The question here is which of 16 crystals that contain tin has a formation energy of -1.9913 eV/atom, within 0.1000 eV/atom. We calculate the formation energy one candidate at a time with PBEsol in VASP.

From earlier calculations, we already know the mean nearest-neighbour distance of each candidate:

```
candidate     structure  mean nearest-neighbour distance (Å)
Hf3SnO8           I-42m                                2.031
Sn7Se5S2           C2/m                                2.917
Si5Ge5Sn2            Pm                                2.425
Co2NiSn         Heusler                                2.531
TiSn3Se4S4           Cm                                2.536
Pt6Si2Sn          P-62m                                2.475
ZrHfGeSnO8         Pmmm                                2.010
HfTaSnO6           Imm2                                2.141
NiCu5Sn2             Pm                                2.578
NaScSn2O6        P4/mmm                                2.147
Li2GeSnN2O2          Pc                                1.866
MgZnSnSe4           I-4                                2.484
BaSn2PbO6         Fm-3m                                2.223
CdSnAsP      I2_12_12_1                                2.560
CeNiSn             Pnma                                2.667
SiGeSn2O8           P-1                                1.858
```

Among crystals that contain tin, earlier results show that a larger mean nearest-neighbour distance mostly comes with a higher formation energy. This guides which candidate we try next. First up is HfTaSnO6, with a formation energy of -2.6238 eV/atom. As the result falls short of the target, BaSn2PbO6, with a larger mean nearest-neighbour distance of 2.223 Å, is calculated next and gives -1.8850 eV/atom. If we draw a straight line through the last two points, the target sits near a mean nearest-neighbour distance of 2.211 Å. The nearest remaining candidate is NaScSn2O6, at 2.147 Å, which gives -1.8916 eV/atom. This is the crystal we were looking for, so the search ends here.